Which strain along [0001] under uniaxial stress gives Si3Sn (R3m) a transverse strain of 0.909 % within 0.100 %? Calculations with CHGNet 0.3.0 in the chgnet package answer this. Runs are restricted to -3, -1.5, +1.5 and +3 %, with no intermediate settings possible.

The search begins at +1.5 %, with a result of −0.609 %. The current value is too low. It is known that a crystal that is stretched in one direction usually shrinks across it. Accordingly, −1.5 % comes next and yields 0.868 %. This meets the target within the tolerance, which ends the search.